Which share of Sr replaced by Ba gives Sr2NbAlO6 (P4/mmm) the wanted lattice parameter c

The task is to find the share of Sr replaced by Ba that gives Sr2NbAlO6 (P4/mmm) a lattice parameter c of 7.91 Å within 0.01 Å. Each run is a PBEsol calculation in the unnamed code. The set of possible settings is fixed: 0, 25, 50, 75 and 100 %.

At 25 %, the first calculation gives 7.82 Å. The result lies below the target, so a second point is needed to find the direction. At 50 % the value is 7.86 Å. The straight line through the two most recent points crosses the target at about 81 %. Running at 75 %, the nearest option, gives 7.91 Å. The value is acceptably close to 7.91 Å, so no further runs are needed.

The table below lists every run from the steps above in chronological order.

| share replaced (%) | c (Å) |
|---|---|
| 25 | 7.82 |
| 50 | 7.86 |
| 75 | 7.91 |